The question is which of 12 crystals that contain rubidium reaches a density of states near the Fermi level of 0.85 states/eV per atom, within 0.03 states/eV per atom. Each candidate is calculated in turn, with PBEsol in SIESTA. Known values of mean nearest-neighbour distance from earlier calculations are given in the table for each candidate.

| candidate | structure | mean nearest-neighbour distance (Å) |
|---|---|---|
| RbZn2Al2 | I4/mmm | 2.8046 |
| RbScNiN2 | P-4m2 | 2.2441 |
| Rb2PbClF6 | Fm-3m | 2.4199 |
| RbNaCuBr4 | I-4m2 | 2.6351 |
| Rb2InCuF6 | Fm-3m | 2.3102 |
| RbLi4La | P6/mmm | 3.2614 |
| RbAu5 | P6/mmm | 2.8793 |
| RbHgH3 | cubic perovskite | 2.2257 |
| Rb2Sn2O5 | P4/mmm | 2.2325 |
| RbZrBr3 | P6_3/mmc | 2.9274 |
| RbCu4Te3 | P4/mmm | 2.7373 |
| RbGaSeO | Pmm2 | 2.2554 |

Guide for the search: in earlier results for crystals that contain rubidium, the density of states near the Fermi level is mostly higher where the mean nearest-neighbour distance is larger.

First candidate: Rb2Sn2O5. Its density of states near the Fermi level comes out at 0.12 states/eV per atom. The result is too low. Next is a crystal with a larger mean nearest-neighbour distance: RbLi4La, with 3.2614 Å. It gives 0.84 states/eV per atom. This is the crystal we were looking for. No further candidate is needed.